Selecting a crystal with a target ionisation energy from films with (001) faces

We searched 9 films with (001) faces for a crystal whose ionisation energy equals 5.9 eV to within 0.1 eV, calculating one candidate at a time with PBE+D3 in VASP 6.6.1. These calculations were performed on structures previously relaxed with PBEsol.

Values of the band gap from earlier calculations are given for all candidates in the table that follows.

\begin{tabular}{lrrr}
\hline
candidate & crystal structure & film & band gap (eV) \\
\hline
Ba2PbO4(001) & I4/mmm & 13.3 Å & 1.645 \\
SiO2(001) & P4\_12\_12 & 7.0 Å & 3.610 \\
TeO2(001) & P4\_32\_12 & 5.6 Å & 1.214 \\
SiGe7(001) & C2/m & 8.0 Å, H-capped & 1.118 \\
Mg2Cd3O5(001) & – & 12 Å, Mg at the surface & 0.592 \\
K4NaCl5(001) & I4/m & 12.3 Å & 5.013 \\
Sr2Cd3O5(001) & – & 12 Å, Sr at the surface & 0.681 \\
SnS2(001) & Fd-3m & 10.4 Å & 0.926 \\
Al2O3(001) & C2/m & 21.9 Å & 2.850 \\
\hline
\end{tabular}

For films with (001) faces, previous results indicated that a larger band gap was mostly accompanied by a higher ionisation energy. This trend was used to choose the next candidate.

1. The first candidate was Sr2Cd3O5(001), for which the ionisation energy came out as 3.0 eV.
2. The result was too low, so a crystal with a larger band gap was chosen next: SiO2(001), with a band gap of 3.610 eV. It gave 8.1 eV.
3. A straight line through the last two results placed the target at a band gap of about 2.347 eV. Of the remaining candidates, Al2O3(001) came closest (2.850 eV) and gave 6.6 eV.
4. As the last result was too high, the search moved to a smaller band gap and took TeO2(001) (1.214 eV), giving 5.9 eV.

This value agreed with the target of 5.9 eV within the tolerance, and the crystal was taken as the one sought.